Goal: the pressure at which the lattice parameter a of InCuAg2 (P3m1) reaches 2.91 Å, within 0.01 Å. Calculations use PBEsol in GPAW. The choice is limited to 0, 2, 4 and 6 GPa. Runs at other settings are not possible.

The search starts at 0 GPa, which gives 2.95 Å. The result is too high. From physics, pressure usually shortens the lattice parameters. That points to 4 GPa as the next setting. 4 GPa gives 2.91 Å. The target was 2.91 Å. This result is within the tolerance. No further runs are needed.